# Finding the strain along [0001] under uniaxial stress that gives Ru4Si3Ge (R3) a wanted uniaxial stress

Here we search for the strain along [0001] under uniaxial stress that gives Ru4Si3Ge (R3) a uniaxial stress of -2.2 GPa, within 0.5 GPa, using MACE-MPA-0 in MACE 0.3.16. Keep in mind that runs can be done at -1.5, -0.75, +0.75 and +1.5 % and nowhere in between.

A first run at -1.5 % gives -5.1 GPa. The current value is too low. Since more stretching needs more tensile stress, we choose +0.75 %, and the result is 2.3 GPa. Draw a straight line through the last two results: it hits the target near -0.62 %. The nearest setting we can use is -0.75 %, and it gives -2.5 GPa. This is within the tolerance, so the search stops here.